Calculations with PET-MAD-S 1.6 in UPET are run on 12 crystals that contain antimony, one after the other, until one has a mean nearest-neighbour distance of 3.119 Å within 0.050 Å.

The candidates and their known mean atomic mass are listed here.

| candidate | mean atomic mass (u) |
|---|---|
| AlBSbN (Pmm2) | 43.4 |
| AlAg12SiSb2 (Fmm2) | 99.6 |
| Ge3Sb2Te3Se2S (Cm) | 94.0 |
| AlGa5Sb3P3 (Cm) | 69.5 |
| Ba2Ag2BiSb (P-6m2) | 136.9 |
| ScSnSbS4 (I-4m2) | 59.1 |
| InNi2Sb (Pmn2_1) | 88.5 |
| TaSbO5 (Amm2) | 54.7 |
| AlGa4Sb5 (I-4) | 91.5 |
| Ca2Sb (I4/mmm) | 67.3 |
| Ga2InSb2N (I-4m2) | 85.3 |
| Al2SbP (P3m1) | 51.7 |

In earlier results for crystals that contain antimony, mean atomic mass and mean nearest-neighbour distance mostly rise together. We pick candidates with this in mind.

The search begins with TaSbO5. The calculated mean nearest-neighbour distance is 1.925 Å. The result falls short of the target. We move to Ba2Ag2BiSb, with a higher mean atomic mass of 136.9 u, and get 3.111 Å. This is the crystal sought. The search ends after two runs.